Strain along [110] under uniaxial stress as a means of setting the volume per atom of Sr2NbRuO6 (P4/mmm)

Using MACE 0.3.16 with MACE-MPA-0, we determine the strain along [110] under uniaxial stress at which the volume per atom of Sr2NbRuO6 (P4/mmm) comes to 13.33 Å³, allowing a tolerance of 0.01 Å³. Runs are limited to -2, -1, 0, +1 and +2 %, and no intermediate settings are available.

The initial calculation at +1 % yields 13.38 Å³. Physically, stretching a crystal usually gives it more volume. As the value so far is too high, the next run was made with -1 %, which yields 13.29 Å³. From the last two runs, a linear estimate puts the target at roughly -0.1 %. The run at 0 %, the nearest available setting, gives 13.33 Å³. The result is within the tolerance of the target value, so no further runs are needed.